For Mo6PbS8 (R-3), the task is to find the biaxial strain in the (0001) plane at which the density comes to 6.05 g/cm³, give or take 0.03 g/cm³. The runs were done with PBEsol in VASP 6.6.1. One thing to be aware of is that the setting cannot be varied freely. Runs are possible at -3, -1.5, 0, +1.5 and +3 % and at no other values.

A first run at 0 % gives 6.33 g/cm³. The current result is too high, and stretching a crystal usually lowers its density. Putting those two together, the next setting to try was +3 %. It gave 6.04 g/cm³. That is within the tolerance, so the search stops here.